For InSe (P6_3/mmc), the biaxial strain in the (0001) plane is varied until the effective hole mass reaches 0.28 mₑ, within 0.01 mₑ. Each value comes from r2SCAN+D3(BJ)-ATM in the unnamed plane-wave code. Settings available for runs: -4.5, -3, -1.5 and 0 %. Intermediate values are not covered.

A first run at 0 % yields 0.24 mₑ. −3 % is tried next and gives 0.32 mₑ. It was the only direction left, because the first run used an extreme setting and its value was too low. A linear estimate from the last two points puts the target near −1.5 %. We run at −1.5 %, the closest setting, and get 0.28 mₑ. This meets the target of 0.28 mₑ within tolerance, and the search ends after three runs in total.